Exercise: screening crystals of space group P4/nmm for a target maximum atomic spin moment

Exercise: search 14 crystals of space group P4/nmm for a maximum atomic spin moment of 2.76 μB. The tolerance is 0.20 μB. We calculate one candidate at a time with r2SCAN in the unnamed code.

For each candidate, the mean nearest-neighbour distance is known from earlier work. We list them here.

<table>
<tr><th>candidate</th><th>mean nearest-neighbour distance (Å)</th></tr>
<tr><td>Sr2FeCuSO3</td><td>2.19</td></tr>
<tr><td>CrWPO</td><td>2.20</td></tr>
<tr><td>CoNiPt4</td><td>2.61</td></tr>
<tr><td>NaGdInHg</td><td>3.18</td></tr>
<tr><td>NbNiGe2</td><td>2.51</td></tr>
<tr><td>CaMnPF</td><td>2.36</td></tr>
<tr><td>DyPt2Si2</td><td>2.57</td></tr>
<tr><td>CrWSbO</td><td>2.36</td></tr>
<tr><td>LaMnSbO</td><td>2.57</td></tr>
<tr><td>ZrRuN</td><td>2.13</td></tr>
<tr><td>LaMnBiO</td><td>2.61</td></tr>
<tr><td>LaMnAsO</td><td>2.47</td></tr>
<tr><td>SmClO</td><td>2.57</td></tr>
<tr><td>LaMnPO</td><td>2.41</td></tr>
</table>

We can use a trend found in earlier results for crystals of space group P4/nmm. In these crystals, the maximum atomic spin moment is mostly larger where the mean nearest-neighbour distance is larger. That guides our choice. The first candidate is DyPt2Si2. Its maximum atomic spin moment comes out as 4.67 μB. That value is too high. A smaller mean nearest-neighbour distance should help, so we try CaMnPF (2.36 Å). The result is 3.35 μB. A straight line through the last two results puts the target at a mean nearest-neighbour distance of about 2.27 Å. Of the remaining crystals, CrWPO comes nearest, with 2.20 Å. It gives 2.74 μB. The tolerance is met. We have found the crystal after three runs.